### Target substitution energy across antimony-doped crystals that contain selenium

The aim is to find, among 11 antimony-doped crystals that contain selenium, one with a substitution energy of 1.9 eV, within 0.1 eV. Candidates are calculated one by one with SevenNet-0+D3(BJ) in SevenNet.

The distance to the site's neighbours of every candidate is known from earlier calculations:

```
candidate    crystal structure                                                                 defect  mean distance to neighbours (Å)
Ga2TeSe                  P-6m2                                             Sb-doped, cell of 32 atoms                           2.5988
GaIn3Te2Se2               P3m1                                             Sb-doped, cell of 32 atoms                           2.6641
WTeSe                   P6_3mc                                             Sb-doped, cell of 24 atoms                           2.7142
MoTeSe                   P-6m2                                             Sb-doped, cell of 24 atoms                           2.7020
ZrSe2                CdI2 type  Sb-doped, +0.75% biaxial strain in the (0001) plane, cell of 27 atoms                           2.9126
TiSn2Se3S3                P3m1                                             Sb-doped, cell of 36 atoms                           2.6492
WSeS                      P3m1                                             Sb-doped, cell of 36 atoms                           2.6979
GaInTeSe                  P3m1                                             Sb-doped, cell of 32 atoms                           2.6098
TiSnSeS3                  P3m1   Sb-doped, +1.6% biaxial strain in the (0001) plane, cell of 24 atoms                           2.7567
MgCd5TeSe5                  Cm                                             Sb-doped, cell of 36 atoms                           2.7901
TiSnSe4                   P3m1                                             Sb-doped, cell of 24 atoms                           2.7127
```

In earlier results for antimony-doped crystals that contain selenium, those with a larger distance to the site's neighbours mostly have a higher substitution energy. The choice of candidate follows this trend.

First calculated is Sb-doped MgCd5TeSe5: 1.3 eV. Too low, so the search moves to a larger distance to the site's neighbours and takes Sb-doped ZrSe2 (2.9126 Å), which yields 1.9 eV. This is the crystal the search was looking for.